### Locating a target in-plane stress for InN (rock salt) by varying the biaxial strain in the (001) plane

Calculations with SevenNet 0.13.0, using SevenNet-0, are employed to determine the biaxial strain in the (001) plane at which the in-plane stress of InN (rock salt) equals -3.549 GPa to within 0.300 GPa. Calculations are, however, available only at -1.5, -0.75, +0.75 and +1.5 %, so the answer must be drawn from these settings alone.

A first calculation at +1.5 % produces 3.008 GPa. -0.75 % is the setting taken next. The reasoning is straightforward: the value is at present too high, and more stretching needs more tensile stress. At -0.75 % the calculation gives -1.730 GPa. A straight line through the last two runs reaches the target at about -1.61 %. The nearest available setting is -1.5 %, which gives -3.682 GPa. The target of -3.549 GPa is thereby met to within the tolerance, and the search stops here.

The calculations just described are summarised, run by run and in the order performed, in the following table.

```
strain (%),in-plane stress (GPa)
1.5,3.008
-0.75,-1.730
-1.5,-3.682
```